At which thickness of a hydrogen-capped film with (10-10) faces does the electron affinity of SiC (wurtzite) reach 2.142 eV, within 0.020 eV? Calculations with PBEsol in GPAW 26.7.0 answer this. We are restricted to the settings 8, 10.7, 13.3 and 16 Å, since these are the only ones for which calculations can be run.

We begin at 10.7 Å and obtain 2.351 eV. The value is too high. Since one run alone does not show which way to go, we make a second at 16 Å, which gives 2.543 eV. The step was in the wrong direction. A run on the other side, at 8 Å, gives 2.152 eV. With this result inside the tolerance, the search is complete. It took three runs.